## Target minimum direct gap among crystals that contain caesium

Sought is a crystal among 11 crystals that contain caesium whose minimum direct gap is 3.10 eV (within 0.20 eV). Candidates are calculated one after the other with r2SCAN, using VASP. All structures had been relaxed beforehand, with LDA.

Known values of mean atomic mass for all candidates are given in the following table.

```
candidate	structure	mean atomic mass (u)
Cs2CdSe2O6	R-3m	57.47
Cs4VGaP4	I222	77.62
CsGaF4	I-4m2	46.44
Cs4WSO6	P3	70.29
Cs2SnCl6	Fm-3m	66.36
CsCl	CsCl type	84.18
CsCd4As3	P4/mmm	100.91
Cs4WTeO6	P3	78.26
CsBrF	I4/mmm	77.27
Cs4VTlP4	I222	91.09
Cs2RbTaO8	I-42m	55.02
```

Among crystals that contain caesium, a higher mean atomic mass has mostly been found together with a smaller minimum direct gap in earlier results. The choice of the next candidate was guided by this. First, Cs4VGaP4 is tried, giving 0.51 eV. With the result below the target, Cs2RbTaO8 is calculated next, as its mean atomic mass of 55.02 u is lower. This yields 4.39 eV. The linear estimate from the last two results is a mean atomic mass of about 62.53 u. The remaining candidate nearest to that is Cs2SnCl6, at 66.36 u, and it gave 3.04 eV. This crystal is therefore the one that was sought, and the search ends after three runs.